I looked among 13 crystals that contain cobalt for a density of 9.390 g/cm³, within 0.200 g/cm³. The density was calculated for one candidate after another, with AM05 in SIESTA. The table below gives the known mean atomic mass of every candidate.

| candidate | structure | mean atomic mass (u) |
|---|---|---|
| CoNiTe4 | P-3m1 | 104.67 |
| Al2CoNi | Heusler | 42.90 |
| CoBi | NiAs type | 133.96 |
| TiCo4Mo | F-43m | 63.26 |
| CoBiO3 | P4mm | 63.18 |
| CoP | NiAs type | 44.95 |
| HfCo4Mo | F-43m | 85.03 |
| Co2Ni2Si3Ge | Pm | 49.02 |
| CoPd3SiGe3 | Pm | 78.02 |
| VCoSi | half-Heusler | 45.99 |
| Fe4Co3Pt | P4/mmm | 74.41 |
| Ti2CoCu | P4mm | 54.55 |
| CoTe2 | CdI2 type | 104.71 |

Among crystals that contain cobalt, earlier results show that those with a higher mean atomic mass mostly have a higher density. I used this to guide the choice.

For the first candidate, VCoSi, the density is 5.926 g/cm³. Too low, so I looked for a higher mean atomic mass and took HfCo4Mo (85.03 u). The result is 11.573 g/cm³. A straight line through the last two results puts the target at a mean atomic mass of about 69.94 u. Of the remaining candidates, Fe4Co3Pt comes nearest, at 74.41 u. It gives 10.685 g/cm³. A straight line through the last two results puts the target at a mean atomic mass of about 58.92 u. Of the remaining candidates, CoBiO3 comes closest (63.18 u), and it gives 9.306 g/cm³. This is the crystal sought, with a value that matches 9.390 g/cm³ within the tolerance.